**The biaxial strain in the (0001) plane at which SnS2 (CdI2 type) reaches a chosen minimum direct gap**

The task was to determine the biaxial strain in the (0001) plane that brings the minimum direct gap of SnS2 (CdI2 type) to 2.63 eV within 0.03 eV. I used GLLB-SC in GPAW 26.7.0 for this. The crystal structures had been relaxed beforehand with PBE+D3(BJ). Only the settings -0.8, 0, +0.8 and +1.6 % can be run, and no values in between.

At 0 %, the first calculation gave 2.87 eV.

The result is too high, but a single run cannot indicate the direction. A second run at +0.8 % gave 2.61 eV.

As this is within the tolerance, no further runs were needed. The search took two runs in total.

If one interpolates between the runs, a value of exactly 2.63 eV corresponds to about +0.738 %.